We're looking among 13 crystals that contain magnesium for one with an effective electron mass of 0.10 mₑ, give or take 0.02 mₑ. Each candidate is calculated with optB88-vdW in CP2K, one after the other.

Each candidate's band gap is already known from earlier calculations, and the table shows them.

| candidate | structure | band gap (eV) |
|---|---|---|
| NaLiMg2F6 | Amm2 | 6.834 |
| Mg4ZrN4 | P-43m | 2.354 |
| Mg5ZnO6 | P-6m2 | 2.473 |
| MgZnSe2 | R3m | 1.391 |
| MgCN2 | R-3m | 3.737 |
| Mg3ZnSi4N8 | P1 | 3.633 |
| MgBrF | P6_3/mmc | 3.535 |
| MgPbS2 | R3m | 1.217 |
| Mg4As2Se | P-6m2 | 0.321 |
| MgGaInO4 | R3m | 1.839 |
| MgO | P4/mmm | 1.694 |
| MgZnSe2 | P-4m2 | 1.567 |
| Mg5ZnO6 | Cmmm | 2.675 |

Earlier results for crystals that contain magnesium show that those with a larger band gap mostly have a larger effective electron mass. That gives us a way to choose the next candidate.

1. First we calculate MgPbS2. The result is 0.55 mₑ.
2. Too high. We go to a smaller band gap and take Mg4As2Se, whose band gap is 0.321 eV. That gives 0.10 mₑ.

That is within the tolerance, so this crystal is the one we were looking for, found after two runs.